Among 12 crystals of space group I422, we seek one whose shear modulus equals 13.8 GPa within 1.0 GPa. The shear modulus is computed with PET-OMAD-S in UPET, for a single candidate per run.

Earlier calculations already give the mean nearest-neighbour distance for every candidate. These values are collected in the following table.

| candidate | mean nearest-neighbour distance (Å) |
|---|---|
| Na4MgAg | 3.11 |
| Hf4ZnSi | 2.72 |
| Al4CuIr | 2.55 |
| KNaAl2Te4 | 2.84 |
| PtRhPb4 | 2.92 |
| Al4CuAu | 2.61 |
| AuPdPb4 | 2.97 |
| AuRhPb4 | 2.95 |
| Na4MgCd | 3.18 |
| In4CuAg | 2.82 |
| ZnAl4Pd | 2.60 |
| ZnAl4Cu | 2.56 |

Among crystals of space group I422, a larger mean nearest-neighbour distance mostly goes with a lower shear modulus, as earlier results show. We use this to choose which candidate to calculate.

We begin with ZnAl4Cu. Result: 35.6 GPa. Too high. The next candidate should have a larger mean nearest-neighbour distance, so we take KNaAl2Te4, whose mean nearest-neighbour distance is 2.84 Å. Result: 13.8 GPa. This is within tolerance: KNaAl2Te4, with 13.8 GPa (target 13.8 GPa, two runs in total).